We want to find the biaxial strain in the (001) plane at which YGaN2 (P-4m2) has a density of 5.44 g/cm³, to within 0.01 g/cm³, using PBEsol in Quantum ESPRESSO 7.5. Runs are only possible at the following settings: -3, -2, -1 and 0 %.

Starting from -3 %, the result is 5.49 g/cm³.

Our current value is too high. Physics points the way here: stretching a crystal usually lowers its density. Following that, we moved to -2 % and obtained 5.44 g/cm³. This meets the tolerance, and the search is finished.